The task is to identify, among 9 crystals of three elements, a crystal whose transverse speed of sound equals 1.951 km/s within 0.090 km/s. Calculations are performed with HSE06 in the unnamed code for one candidate at a time.

The table below gives, for each candidate, the volume per atom obtained in earlier calculations.

| candidate | volume per atom (Å³) |
|---|---|
| CdPbS2 (C2/m) | 23.5 |
| MgSb2O6 (C2/m) | 12.3 |
| AlCo2Ge2 (P-3m1) | 13.0 |
| Zr3C2N (I4/mmm) | 12.6 |
| Ta3NbB4 (Pm-3m) | 12.0 |
| Al3Co4Si (R3) | 11.3 |
| Ti2VC3 (Immm) | 9.5 |
| GaIn4N5 (R-3m) | 11.8 |
| WSiGe (I4mm) | 14.1 |

Among crystals of three elements, a larger volume per atom has in earlier results mostly gone together with a lower transverse speed of sound. The search uses this to decide which candidate to try.

The calculation for Ti2VC3, the first candidate, yields 6.511 km/s. The result is above the target, so we continue with CdPbS2, a candidate with a larger volume per atom (23.5 Å³), and obtain 1.992 km/s. With this value inside the tolerance, the crystal sought has been found, and the search ends after two runs.